We have 13 crystals of the NiAs type and want the one whose basal-plane phonon-limited resistivity at 300 K is 22.05 μΩ cm, give or take 2.00 μΩ cm. Each candidate is calculated separately with r2SCAN in the unnamed plane-wave code.

Earlier calculations give the following Fermi velocities for the candidates:

```
candidate  mean Fermi velocity (×10⁵ m/s)
PdSe                                5.068
ZrS                                 3.868
TiAl                                3.236
NiSn                                7.239
VAs                                 2.055
AlRu                                6.621
ScS                                 3.888
ScSe                                4.067
AuSn                               11.854
RhTe                                5.586
LaS                                 3.873
NbC                                 4.485
CuSn                               11.946
```

What helps in picking candidates is that, for crystals of the NiAs type, earlier results mostly pair a higher Fermi velocity with a lower basal-plane phonon-limited resistivity at 300 K. The calculation for ScSe, the first candidate, gives 46.32 μΩ cm. That is too high, so the next candidate should have a higher Fermi velocity: NiSn, with 7.239 ×10⁵ m/s. It gives 5.12 μΩ cm. Drawing a straight line through the last two points, the target sits near a Fermi velocity of 5.936 ×10⁵ m/s. The closest remaining crystal is RhTe, at 5.586 ×10⁵ m/s, which gives 26.88 μΩ cm. The linear estimate through the last two runs is a Fermi velocity near 5.953 ×10⁵ m/s. The best match left is AlRu, with 6.621 ×10⁵ m/s, giving 22.54 μΩ cm. The answer is AlRu, with 22.54 μΩ cm, found after four runs.